Among 14 crystals of space group P2/m, the aim is to find one with a formation energy of -1.31 eV/atom, within 0.05 eV/atom, by calculating the formation energy with PBE+D3(BJ) in VASP 6.6.1 for one candidate after another.

Already known for each candidate is the mean atomic mass, given in the following table.

| candidate | mean atomic mass (u) |
|---|---|
| Al4Se3S3 | 44 |
| ZrTiTe4 | 108 |
| Zr2TiMoSe8 | 80 |
| Sc4CCl4O | 35 |
| PtWS4 | 85 |
| GeSnS4 | 53 |
| InAgI2Br2 | 106 |
| TaSnS4 | 71 |
| TaAlTe4 | 120 |
| Ti3VS8 | 38 |
| ZrTiSe4 | 76 |
| ZrHfTi2S8 | 52 |
| VPtTe2Se2 | 110 |
| NbAlBi2Cl2 | 101 |

Since earlier results for crystals of space group P2/m show a higher mean atomic mass mostly going with a higher formation energy, the candidates are chosen accordingly.

For GeSnS4, the first candidate, the result is -0.42 eV/atom. That is too high, so a crystal with a lower mean atomic mass comes next: Sc4CCl4O, whose mean atomic mass is 35 u. It gives -2.11 eV/atom. By a linear estimate from the last two results, the target corresponds to a mean atomic mass of about 44 u. The closest remaining candidate, Al4Se3S3 at 44 u, gives -0.95 eV/atom. Linear estimation from the last two results suggests a mean atomic mass of about 41 u. Nearest among those left is Ti3VS8, with 38 u, which gives -1.29 eV/atom. The crystal thus meets the target within the tolerance, and the search ended.